This section looks for a degree of spin polarisation near the Fermi level of 21.9 %, to within 3.0 %, among 12 crystals of three elements. The degree of spin polarisation near the Fermi level of each candidate is computed separately with r2SCAN in VASP.

For each candidate, the mean nearest-neighbour distance from earlier calculations is given in the table.

```
candidate         structure  mean nearest-neighbour distance (Å)
MnPt2Sb             Heusler                               2.8072
NiPt2Rh                P3m1                               2.6014
KFeF3      cubic perovskite                               2.2137
Mn2Pd5Pt             P4/mmm                               2.7616
VHO2                   Cmcm                               1.6135
Fe2PtSn               F-43m                               2.6926
MnHO2                  Cmcm                               1.5818
FePbO2               P4/mmm                               2.1505
Ta2CrC3               P-3m1                               2.1761
MnFeP                 P-62m                               2.3283
Fe3Co2Ni              P-3m1                               2.4477
CdCo3N                Pm-3m                               2.0719
```

Since earlier results for crystals of three elements mostly pair a larger mean nearest-neighbour distance with a lower degree of spin polarisation near the Fermi level, the candidates are chosen accordingly.

A first calculation for MnPt2Sb gives 6.1 %. The result falls short of the target. The next candidate therefore has a smaller mean nearest-neighbour distance: NiPt2Rh (2.6014 Å), which gives 38.7 %. A linear estimate from the last two results places the target near a mean nearest-neighbour distance of 2.7075 Å. The closest remaining candidate is Fe2PtSn, at 2.6926 Å, with 23.1 %. This result lies within the tolerance, so this crystal is the one looked for.